I looked for the biaxial strain in the (001) plane that brings the density of CoCu6Pt (P4/mmm) to 11.21 g/cm³, within 0.01 g/cm³, using EAM in LAMMPS 22 Jul 2025 and trying one setting after another. The settings open to us are 0, +0.8, +1.6 and +2.4 %, and no other values can be run.

At 0 %, the first calculation came out at 11.32 g/cm³. The value so far was too high, and since stretching a crystal usually lowers its density, the next setting had to lie on the side that corrects this. I chose +1.6 %, which gave 11.20 g/cm³. Since this lies within the tolerance, the search was complete after two runs. Exactly 11.21 g/cm³ would lie at about +1.467 %, going by an interpolation between the runs.